**Which of the crystals that contain strontium has the elastic constant C11 we want**

I looked for a crystal with an elastic constant C11 of 51.10 GPa, within 10.00 GPa, among 14 crystals that contain strontium, working through them one at a time with r2SCAN in the unnamed code.

Each candidate's formation energy was already available from earlier calculations, and the table below lists them.

<table>
<tr><th>candidate</th><th>structure</th><th>formation energy (eV/atom)</th></tr>
<tr><td>SrNiCl6</td><td>R-3m</td><td>−1.370</td></tr>
<tr><td>SrCeO3</td><td>P3m1</td><td>−3.356</td></tr>
<tr><td>SrO2</td><td>I4/mmm</td><td>−2.091</td></tr>
<tr><td>Sr2AgSbO6</td><td>I4/m</td><td>−1.914</td></tr>
<tr><td>BaSr3Sb2O</td><td>I4mm</td><td>−1.845</td></tr>
<tr><td>SrCuN</td><td>P6_3/mmc</td><td>−0.160</td></tr>
<tr><td>Sr2HfPbO6</td><td>Fm-3m</td><td>−2.722</td></tr>
<tr><td>SrMg2Si2</td><td>P-3m1</td><td>−0.098</td></tr>
<tr><td>SrGe4</td><td>I4/mmm</td><td>−0.167</td></tr>
<tr><td>SrSi2</td><td>CdI2 type</td><td>−0.421</td></tr>
<tr><td>SrTiO3</td><td>cubic perovskite</td><td>−3.459</td></tr>
<tr><td>RbSr2AsBr2</td><td>P-6m2</td><td>−1.855</td></tr>
<tr><td>SrVNiAs2</td><td>I-4m2</td><td>−0.850</td></tr>
<tr><td>Sr2TiGeO6</td><td>Fm-3m</td><td>−2.982</td></tr>
</table>

Since earlier results for crystals that contain strontium show that a higher formation energy mostly comes with a lower elastic constant C11, I let this guide the choice. For SrVNiAs2, the first one I calculated, the result was 139.27 GPa. This was too high, which called for a higher formation energy. I chose SrMg2Si2 at −0.098 eV/atom, and the result was 51.29 GPa. That makes this crystal the one being looked for, and the search stops here.